## Finding a target maximum zone-centre phonon frequency without LO shift among crystals that contain europium

Using PET-OMat-S in UPET 0.3.1, the maximum zone-centre phonon frequency without LO shift was calculated for one candidate at a time, to find which of 16 crystals that contain europium reaches 154.60 cm⁻¹, within 20.00 cm⁻¹. Previous calculations already provide the volume per atom for all candidates. They are collected in the table.

| candidate | structure | volume per atom (Å³) |
|---|---|---|
| EuCu | CsCl type | 24.1 |
| Eu3BiP | P-6m2 | 40.0 |
| BaEuNi4P4 | C2/m | 17.2 |
| NaEuInHg | P4/nmm | 28.2 |
| CaEuAl8 | Cmmm | 21.2 |
| BaEuSn2O6 | P4/mmm | 14.3 |
| EuGaNi2Si | I4mm | 16.6 |
| BaEuAl8 | Cmmm | 22.5 |
| Eu4HgSnS6 | P-3m1 | 25.4 |
| EuGeP2 | P3m1 | 27.7 |
| BaEuSi4 | P-3m1 | 23.1 |
| Eu2AlHg | Heusler | 28.6 |
| EuB6 | Pm-3m | 10.3 |
| KEuZn5Pd5 | Cmm2 | 18.8 |
| KEuHfMoO6 | F-43m | 13.5 |
| EuSnN2 | P3m1 | 18.5 |

For crystals that contain europium, previous calculations suggest a simple rule: where the volume per atom is larger, the maximum zone-centre phonon frequency without LO shift is mostly lower. The next candidate is picked accordingly.

The first candidate is CaEuAl8, whose maximum zone-centre phonon frequency without LO shift comes out at 386.74 cm⁻¹. Too high, so we looked for a larger volume per atom. The choice is EuGeP2, whose volume per atom is 27.7 Å³, and the result is 370.37 cm⁻¹. Since the value is too high, the next candidate should have a larger volume per atom. That is Eu2AlHg, at 28.6 Å³, and it yields 162.28 cm⁻¹. So this is the crystal we were after, and no further candidates need checking.